For SrF2 (fluorite), the aim is to find the biaxial strain in the (110) plane at which the band gap becomes 7.50 eV, within 0.01 eV. This was done with r2SCAN, using Quantum ESPRESSO. The crystal structures were relaxed beforehand with a different method, PBEsol. Keep in mind that we can run it at -1.6, -0.8, 0, +0.8 and +1.6 %, and at no other setting.

The first run was at 0 %, with a result of 7.63 eV. That is too high, and from one run alone it isn't clear which way to go, so the second run was at -0.8 %. It gave 7.65 eV. That step went the wrong way, so the next run was at +0.8 %, on the other side. It gave 7.57 eV. Going by a straight line through the last two points, the target should be reached near +2.20 %. The nearest available setting, +1.6 %, gave 7.50 eV. This result is close enough to 7.50 eV, so no further runs are needed. The search took four runs in total.

The runs described so far are listed below in the order they were made.

| strain (%) | band gap (eV) |
|---|---|
| 0 | 7.63 |
| -0.8 | 7.65 |
| 0.8 | 7.57 |
| 1.6 | 7.50 |